Let's find, for GaSb (zinc blende), the share of Ga replaced by Al at which the longitudinal speed of sound is 4.29 km/s, allowing 0.03 km/s either way. The calculations are done with r2SCAN in GPAW. Our options for the calculation are 0, 25, 50, 75 and 100 %. Any answer has to be one of these.

We start at 75 % and get 4.70 km/s. Too high, then. With a single point there's no telling which direction helps, so we try 100 % and get 4.87 km/s. Put a straight line through the last two results and it crosses the target around 15 %. The closest setting on offer is 25 %, which gives 4.40 km/s. From a linear estimate based on the last two runs, the target should be near 7 %, so the next run is at 0 %, the nearest available, giving 4.28 km/s. That is within the tolerance, so we stop.